We have 14 crystals that contain lead. We want one whose formation energy is -0.45 eV/atom, give or take 0.10 eV/atom. Candidates are calculated one by one with r2SCAN in the unnamed code. For each candidate we already have the mean atomic mass:

```
candidate    structure  mean atomic mass (u)
LiGePb        P6_3/mmc                  95.6
MgPb3Te2Se2        R3m                 132.4
Ba2TiPbO6         Amm2                  62.6
CaLiPb           P-6m2                  84.7
ZrHf3Pb8            Cm                 190.4
HfTiPb2O6       P4/mmm                  73.7
CdPbTe2         Pmc2_1                 143.7
TaPb2BiO6       P4/mmm                  90.0
Rb2PbO3           Cmcm                  71.0
Cs2PbO3           Cmcm                  86.8
HfTiPb2O6         P4mm                  73.7
SiSn2PbO8         Cmmm                  50.1
CaZr2PbO6         Pmm2                  52.6
CdPb3Se4         Pm-3m                 131.2
```

Among crystals that contain lead, a higher mean atomic mass mostly goes with a higher formation energy. We use this to choose the next candidate.

Start with TaPb2BiO6. The calculated formation energy is -1.62 eV/atom. The value falls short. We choose MgPb3Te2Se2 next, since its mean atomic mass, 132.4 u, is higher. It gives -0.71 eV/atom. The last two results, joined by a straight line, point to a mean atomic mass of roughly 144.5 u. Next: CdPbTe2 (143.7 u), result -0.43 eV/atom. That matches -0.45 eV/atom. The search ends after three runs.